The question was at which share of Zn replaced by Be the mean nearest-neighbour distance of ZnS (zinc blende) would be 2.135 Å, with a tolerance of 0.010 Å. It was answered by runs with PBEsol in VASP. The runs were restricted to the following settings: 0, 25, 50, 75 and 100 %.

The first run, at 25 %, gave 2.199 Å. The result was too high, and by itself it could not show the direction to take. A run at 75 % followed and gave 2.137 Å. This met the tolerance, and the search stopped after two runs.